# BN (zinc blende): adjusting the strain along [001] under uniaxial stress to reach a set mean nearest-neighbour distance

The task in this exercise is to find the strain along [001] under uniaxial stress that brings the mean nearest-neighbour distance of BN (zinc blende) to 1.5529 Å, to within 0.0008 Å, using HISS as implemented in the unnamed code. Calculations are available only at the following settings: 0, +1.2, +2.4 and +3.6 %.

At 0 %, the first result is 1.5513 Å. Recall that stretching a crystal usually moves its atoms apart. The value so far being too low, the next run takes +2.4 %, and the result is 1.5597 Å. With the target between the values for 0 % and +2.4 %, we choose +1.2 % in between and find 1.5554 Å. Since 0 % and +1.2 % are neighbours and their results straddle 1.5529 Å without either falling within the tolerance, no available setting fits. The best we can do is 0 %, at 1.5513 Å. Drawing a straight line between the two results, the target is reached at about +0.5 %.

For reference, all runs from this exercise are collected here in the order they were carried out.

| strain (%) | mean nearest-neighbour distance (Å) |
|---|---|
| 0 | 1.5513 |
| 2.4 | 1.5597 |
| 1.2 | 1.5554 |